Locating the pressure at which MoSi2 (I4/mmm) attains a given volume per atom

The aim here is to find the pressure for which MoSi2 (I4/mmm) has a volume per atom of 13.06 Å³, within 0.02 Å³, using r2SCAN calculations in GPAW. Runs are limited to 0, 1.5, 3 and 6 GPa, and no intermediate settings are available.

Starting at 0 GPa, we obtain 13.42 Å³.

Physically, pressure lowers the volume per atom. As the value so far is too high, the next run was made with 3 GPa, which yields 13.24 Å³.

The last two results define a straight line that meets the target at about 6.0 GPa. At 6 GPa, the nearest setting available, the value is 13.07 Å³.

The deviation from the target is now within the tolerance. In all, three runs were made.